Target: a density of 7.842 g/cm³, within 0.200 g/cm³. Candidates: 11 crystals of space group C2/m. I calculate them one by one with PET-OMat-S, in UPET.

The table gives the known mean atomic mass of every candidate.

| candidate | mean atomic mass (u) |
|---|---|
| HfNbAl6 | 54 |
| La2V2O9 | 40 |
| TaNb4N5 | 62 |
| GeSn | 96 |
| HfVCr4C4 | 49 |
| LuScAl4O8 | 33 |
| Mg6TeSe5 | 56 |
| Ni2Cu3 | 62 |
| TaW2Mo2 | 148 |
| HfTi2 | 91 |
| PbSnS2 | 98 |

Previous results for crystals of space group C2/m link mean atomic mass and density. Those with a higher mean atomic mass mostly have a higher density, and I choose on that basis. Starting with HfNbAl6: 5.408 g/cm³. Too low a result was obtained, and the next candidate, HfTi2, was picked for its higher mean atomic mass of 91 u. Its result is 7.952 g/cm³. That is the crystal sought. I needed two runs to find it.